This entry tracks a search for the pressure that brings the volume per atom of TiC (rock salt) to 9.77 Å³, within 0.01 Å³, using AM05 calculations in VASP. Bear in mind that we can only look at 0, 2.5, 5 and 7.5 GPa, since those are the settings for which runs can be done here.

A first calculation at 0 GPa yields 9.86 Å³. The value so far is too high. Since pressure lowers the volume per atom, the next setting to try is 5 GPa, which gives 9.69 Å³.

From the last two runs, a linear estimate places the target at about 2.6 GPa. At 2.5 GPa, the closest available setting, the result is 9.77 Å³. That meets the target within the tolerance, which ends the search after three runs.